Among 10 films with (110) faces that contain arsenic, we seek one whose electron affinity is 4.4 eV within 0.1 eV, calculating candidates one by one with HSE06@PBE in GPAW. Structural relaxation preceded these calculations and used r2SCAN.

Earlier calculations provide the band gap of all candidates, as summarized below.

```
candidate      crystal structure                    film  band gap (eV)
GaAs(110)            zinc blende                  18.4 Å           1.47
AlAs(110)            zinc blende                   8.1 Å           1.89
Al2SbAs(110)                   –  9 Å, As at the surface           1.52
LiMgAs(110)         half-Heusler                  11.0 Å           2.06
BeSiAs2(110)               I-42d                   7.5 Å           1.16
MgSnAs2(110)               I-42d                   4.3 Å           1.94
Al2AsP(110)               Pmn2_1                   3.4 Å           3.47
AlGa2As3(110)             Cmc2_1                  11.8 Å           1.95
BAs(110)             zinc blende                  22.0 Å           1.04
YAsO4(110)              I4_1/amd                   5.0 Å           5.50
```

For films with (110) faces that contain arsenic, earlier results link a larger band gap with a smaller electron affinity in most cases, which indicates where to look next.

1. For YAsO4(110), the first candidate, the result is 3.4 eV.
2. The next candidate, Al2AsP(110), has a smaller band gap of 3.47 eV, chosen because the last result was too low. Its result is 2.8 eV.
3. Contrary to the rule of thumb, Al2AsP(110) takes the value further from the target, which shows that the band gap alone does not decide it. The search goes on. With the result below the target, the search moves to a smaller band gap and takes BAs(110) (1.04 eV), which gives 4.4 eV.

With this result the crystal sought is found, and no further candidates are examined.